**Locating the pressure that yields the required volume per atom in LaC2 (I4/mmm)**

To find the pressure giving LaC2 (I4/mmm) a volume per atom of 15.4 Å³ (tolerance 0.1 Å³), a series of PBEsol calculations was carried out in the unnamed code. The settings open to calculation are limited to 0, 4, 8 and 12 GPa.

The first run, at 0 GPa, gives 16.5 Å³.

At this stage the result is too high. It is known that pressure lowers the volume per atom, so the search moved to 4 GPa, which gave 15.9 Å³.

The last two runs, joined by a straight line, reach the target at approximately 7.3 GPa. The next run is therefore at 8 GPa, which gives 15.4 Å³.

With 15.4 Å³ at 8 GPa, the target of 15.4 Å³ is reached. In total, three runs were made.